### Determination of the biaxial strain in the (11-20) plane at which TaNbCN (P-6) reaches a target mean nearest-neighbour distance

Objective: find the biaxial strain in the (11-20) plane at which the mean nearest-neighbour distance of TaNbCN (P-6) reaches 2.112 Å within 0.001 Å. Each run is a PBE calculation in CP2K. Runs are available only at the following settings: -0.75, 0, +0.75 and +1.5 %.

The first run is made at 0 % and gives 2.108 Å.

The current result is too low. It is known that stretching a crystal usually moves its atoms apart. Accordingly, +1.5 % is chosen next. Result: 2.112 Å. This meets the target within the tolerance, which concludes the search.